# Finding the share of Mg replaced by Cd that gives MgZnSeS (P3m1) a chosen density

The target is a density of 4.0 g/cm³ for MgZnSeS (P3m1), within 0.1 g/cm³, and the variable to adjust is the share of Mg replaced by Cd. Each run was a calculation with PBE in the unnamed code. In practice, runs were possible at the following settings and no others: 0, 33.3, 66.7 and 100 %.

The search began with a run at 66.7 %, giving 4.4 g/cm³.
The value is above the target, but with only one result the direction is unclear, so I tried 0 % next, which gives 3.6 g/cm³.
A linear estimate from the last two runs puts the target at roughly 33 %, so the next run was at 33.3 %, the closest setting available. It gives 4.0 g/cm³.
The result is within the tolerance of the target, so the search finished after three runs.